# Finding the biaxial strain in the (001) plane that gives FeB (Pnma) the desired volume per atom

Calculations with PET-OMat-S in UPET 0.3.1 were used to determine at which biaxial strain in the (001) plane the volume per atom of FeB (Pnma) comes to 7.88 Å³, within 0.02 Å³. Runs are available at -1, 0, +1 and +2 % and at no other settings, which means the setting in question can only be one of these.

The search begins at 0 %, where the result is 7.97 Å³. It is known that stretching a crystal usually gives it more volume. With the current value too high, this pointed the search toward -1 %, and the run there gave 7.87 Å³. This lies within the tolerance, so the search ends here after two runs. Between the runs, a value of exactly 7.88 Å³ would correspond to about -0.90 %.